Suppose we need a crystal with an effective electron mass of 0.184 mₑ, within 0.030 mₑ, and we have 12 crystals of four elements to choose from. The effective electron mass is calculated with PBE+D3(BJ) in CP2K 2026.2, one candidate at a time. Before these calculations, the crystal structures had already been relaxed with a different method, LDA.

The band gap of each candidate is already known from earlier calculations, and the table below lists it.

| candidate | structure | band gap (eV) |
|---|---|---|
| NaAg2SbS4 | I-42m | 0.6 |
| Sr2CuBrO2 | R-3m | 2.7 |
| Al4Cd2Se5S3 | Cm | 1.7 |
| RbKH4N2 | Pm | 2.3 |
| La2AlGaO6 | R-3 | 4.4 |
| Zn4SiGe3N8 | P1 | 2.5 |
| Al3GaSbAs3 | Cm | 0.9 |
| Al4Cd2Se3S5 | Cm | 1.9 |
| Zn2SiGeN4 | Pc | 2.9 |
| AlGa2InO6 | R3 | 2.9 |
| AlIn3As3P | R3m | 0.4 |
| Ba2CuBrO2 | R-3m | 2.3 |

Earlier results for crystals of four elements show that those with a larger band gap mostly have a larger effective electron mass as well, and we can use this to guide our choice.

1. To get started, we calculate RbKH4N2 and obtain 0.409 mₑ.
2. Since the result is too high, the next candidate should have a smaller band gap. Al4Cd2Se5S3, at 1.7 eV, gives 0.188 mₑ.

This crystal therefore meets the target of 0.184 mₑ within the tolerance, and the search stops after two runs.